The volume per atom of BaGe (Cmcm) should come to 31.545 Å³ (tolerance 0.040 Å³). The strain along [001] under uniaxial stress is varied, and each setting is calculated with PBEsol in GPAW 26.7.0. Calculations are limited to -2, -1, 0, +1 and +2 %.

The first setting tried is 0 %, which gives 31.903 Å³.

Current value too high. As stretching a crystal usually gives it more volume, -2 % is the setting to try now. It gives 31.526 Å³.

This meets the target of 31.545 Å³. Search ends.